Sought is the one among 11 crystals that contain potassium whose band gap equals 1.557 eV within 0.200 eV. Each candidate is calculated in turn with PBEsol using SIESTA. All calculations use structures relaxed beforehand with r2SCAN.

Already available for all candidates is the mean atomic mass, listed here.

```
candidate	mean atomic mass (u)
K3TaNb2O9 (Amm2)	41.9
KMgF3 (cubic perovskite)	24.1
KLaZr2O6 (P4/mmm)	45.6
KCaNbWO6 (F-43m)	45.2
K3SiBr7 (P4/mbm)	64.1
K2CO3 (C2/c)	23.0
KZr2BiO6 (P4/mmm)	52.7
K2NbSbO6 (Pmm2)	38.9
KZr2AlO6 (Amm2)	34.5
KLiTa2S6 (Cmmm)	60.0
KAlGeO4 (P31c)	29.0
```

For crystals that contain potassium, earlier results point to a trend: a higher mean atomic mass mostly comes with a smaller band gap. The choice of candidates follows it.

The search begins with KCaNbWO6, which gives 0.000 eV.

Since the result is too low, the next candidate has a lower mean atomic mass. K2NbSbO6, with 38.9 u, gives 0.412 eV.

For KAlGeO4, chosen for its lower mean atomic mass of 29.0 u after a result that was too low, the calculation gives 3.831 eV.

A straight line through the last two results puts the target at a mean atomic mass of about 35.6 u. Of the candidates left, KZr2AlO6 comes nearest (34.5 u), and it gives 3.254 eV.

In total, four runs were made. The results of those runs and the rule used to choose candidates suggest that the wanted crystal should have a mean atomic mass from 34.5 u to 38.9 u. No candidate left untried lies in that range. The closest result was 0.412 eV, for K2NbSbO6.